## Search for a target bulk modulus among crystals that contain lutetium

Out of 11 crystals that contain lutetium, the search looks for one with a bulk modulus of 107.81 GPa ± 3.00 GPa. Each candidate is calculated in turn with PBEsol in the unnamed plane-wave code.

Each candidate's volume per atom has already been calculated. The values are given in the table below.

<table>
<tr><th>candidate</th><th>volume per atom (Å³)</th></tr>
<tr><td>LuYV2O8 (I-4)</td><td>11.4</td></tr>
<tr><td>LuCoRh (Imma)</td><td>15.3</td></tr>
<tr><td>Lu3MgO (Pm-3m)</td><td>20.1</td></tr>
<tr><td>RbLuAsI (R3m)</td><td>32.9</td></tr>
<tr><td>LuY3Ni4Sb4 (P-43m)</td><td>20.3</td></tr>
<tr><td>LuAu (CsCl type)</td><td>21.0</td></tr>
<tr><td>LuAu2 (I4/mmm)</td><td>19.3</td></tr>
<tr><td>Lu2MgHfO6 (R3)</td><td>12.3</td></tr>
<tr><td>ThLuAl6 (P-6m2)</td><td>19.7</td></tr>
<tr><td>LuYCu2 (Heusler)</td><td>19.3</td></tr>
<tr><td>LuPtBi (half-Heusler)</td><td>23.7</td></tr>
</table>

For crystals that contain lutetium, earlier results indicate that volume per atom and bulk modulus mostly move in opposite directions. Candidates with a larger volume per atom are therefore expected to have a lower bulk modulus.

For LuYV2O8, the first crystal calculated, the bulk modulus is 158.10 GPa. The value is above the target. Next comes a crystal with a larger volume per atom: LuAu2, at 19.3 Å³. Its result is 126.62 GPa. On a straight line through the last two points, the target corresponds to a volume per atom of approximately 24.0 Å³. The nearest remaining crystal, LuPtBi (23.7 Å³), gives 103.60 GPa. The straight line through the two most recent results reaches the target at a volume per atom of about 22.9 Å³. LuAu, whose volume per atom of 21.0 Å³ is nearest, yields 107.16 GPa. This crystal is the one that was sought, and the search ends here.